For AlInB2P4 (Amm2), we search for the strain along [001] under uniaxial stress that yields a volume per atom of 17.239 Å³, allowing a deviation of 0.010 Å³. Each trial is a calculation with PBE in CP2K 2026.2. Runs can be made at -1, 0, +1 and +2 %, but not at values in between or beyond these.

The search opens with a run at 0 %, and the result is 17.085 Å³. The result up to this point is too low. It is known that stretching a crystal usually gives it more volume, so the setting has to be shifted accordingly, and with +2 % the calculation gives 17.235 Å³. This lies within the tolerance of the target, so the search ends here.